Selecting from crystals that contain zinc by shear modulus

The question here is which of 11 crystals that contain zinc has a shear modulus of 22.4 GPa, within 1.0 GPa. The shear modulus was calculated with PBE+D3(BJ) in SIESTA, for one candidate at a time. Earlier calculations give the mean nearest-neighbour distance of every candidate. These values are collected in the table below.

| candidate | mean nearest-neighbour distance (Å) |
|---|---|
| ZnCdSe2 (P3m1) | 2.5204 |
| ZnCdTe2 (P3m1) | 2.7095 |
| Zn3CdO4 (P-43m) | 2.0135 |
| ZnTe (zinc blende) | 2.6622 |
| MgZn6O7 (Imm2) | 1.9870 |
| MgZnO2 (I-42d) | 1.9616 |
| CaZn3O4 (P-43m) | 2.0274 |
| ZnSe (wurtzite) | 2.4720 |
| ZnSe (zinc blende) | 2.4718 |
| ZnIn4HgS8 (F-43m) | 2.5069 |
| ZnSiN2 (R-3m) | 1.9919 |

Earlier results for crystals that contain zinc show that those with a larger mean nearest-neighbour distance mostly have a lower shear modulus. We use this to guide the choice of candidates. A first calculation for ZnSiN2 gives 149.0 GPa. Since the result is too high, we moved to a larger mean nearest-neighbour distance and calculated ZnCdTe2 (2.7095 Å), obtaining 15.6 GPa. A linear estimate from the last two results places the target near a mean nearest-neighbour distance of 2.6729 Å. The closest remaining candidate is ZnTe, at 2.6622 Å, which gives 22.6 GPa. This crystal therefore meets the requirement, and no further candidates need to be calculated.